The question is at which biaxial strain in the (001) plane the density of Sr2ZrRuO6 (I4/m) comes to 6.028 g/cm³, within 0.020 g/cm³. The runs use PBEsol in CP2K. Calculations can be done at -4.5, -3, -1.5 and 0 % and at no other setting.

The search starts at 0 %. The result is 5.910 g/cm³.

The value is too low. We know that stretching a crystal usually lowers its density. So we move to −3 %. The result is 6.160 g/cm³.

From the last two runs, a straight line puts the target at about −1.4 %. At −1.5 %, the closest setting, the run gives 6.036 g/cm³.

This lies within the tolerance. The search is complete after three runs.

The table lists all runs in the order in which they were made.

```
strain (%)  density (g/cm³)
0                     5.910
−3                    6.160
−1.5                  6.036
```